Calculations with the unnamed plane-wave code at the r2SCAN level were used to find the pressure for which the band gap of Cs2LiSbI6 (Fm-3m) lies within 0.01 eV of 1.89 eV. I could run the calculations only at the following settings: 0, 1.5, 3 and 6 GPa.

A first run at 0 GPa resulted in 1.99 eV. At the extreme setting used first, the result came out too high. This left settings on one side only, and the following run, at 1.5 GPa, gave 1.91 eV. Since the value moved toward the target but fell short, I went further, to 3 GPa, and obtained 1.85 eV. The search ended without a match. The target of 1.89 eV falls between the results for the neighbouring settings 1.5 GPa and 3 GPa, but both lie outside the tolerance. I report 1.5 GPa as the closest, at 1.91 eV, and linear interpolation places the target near 2.0 GPa.